## Cu (fcc): adjusting pressure to reach a given mean nearest-neighbour distance

At what pressure does the mean nearest-neighbour distance of Cu (fcc) reach 2.479 Å, within 0.004 Å? We answer this with EAM calculations in LAMMPS. The settings open to us are limited to 0, 4, 8, 12 and 16 GPa.

The first run, at 8 GPa, gives 2.512 Å. At this stage the value is too high. Given that pressure usually brings the atoms closer together, the next setting is 12 GPa, at 2.494 Å. A straight line through the last two runs reaches the target at about 15.3 GPa. The nearest available setting is 16 GPa, which gives 2.477 Å. Close enough to 2.479 Å, so the search is complete.

For reference, the table below gives every run in the order it was made.

\begin{tabular}{lr}
\hline
pressure (GPa) & mean nearest-neighbour distance (Å) \\
\hline
8 & 2.512 \\
12 & 2.494 \\
16 & 2.477 \\
\hline
\end{tabular}